We look for a crystal with a mean nearest-neighbour distance of 2.6767 Å, within 0.0300 Å, among 10 crystals that contain tin. Candidates are calculated one at a time with r2SCAN, using VASP 6.6.1. The known mean atomic mass of all candidates is listed below.

\begin{tabular}{lrr}
\hline
candidate & structure & mean atomic mass (u) \\
\hline
Zn2Sn2SbP3 & C2 & 72.9 \\
NaSn2BiO6 & P4/mmm & 56.5 \\
Ni2Pd7Sn2Sb & P-3m1 & 101.8 \\
Si5Sn & I-4m2 & 43.2 \\
CoAuSn8 & C222 & 120.6 \\
Sr2SnPbO6 & P4/mmm & 59.7 \\
InCuSnO4 & Imma & 51.6 \\
Sn3SeS2 & P-3m1 & 83.2 \\
ZnSnN2 & R3m & 53.0 \\
ZnAg2SnS4 & Pmn2\_1 & 66.0 \\
\hline
\end{tabular}

The selection is guided by a trend seen in earlier results for crystals that contain tin: a higher mean atomic mass mostly comes with a larger mean nearest-neighbour distance.

Starting with NaSn2BiO6, the calculated mean nearest-neighbour distance is 2.1695 Å. The result is below the target. We therefore move to a crystal with a higher mean atomic mass, namely Ni2Pd7Sn2Sb (101.8 u), which gives 2.6832 Å. The result lies within the tolerance, which makes this the crystal the search set out to find.